Here is our question. At which biaxial strain in the (001) plane does the minimum direct gap of AlGaIn2N4 (I-4) reach 0.93 eV, within 0.02 eV? We answer it with PBE+D3 calculations in CP2K. Keep in mind that only a few settings are available. They are -1.5, 0, +1.5 and +3 %.

At +3 %, the first calculation yields 0.68 eV. A result that is too low at the outermost setting leaves only one direction open. The subsequent run therefore used 0 %, for which the value was 0.93 eV. That is what we wanted. The target of 0.93 eV is reached within the tolerance, and the search ends after two runs.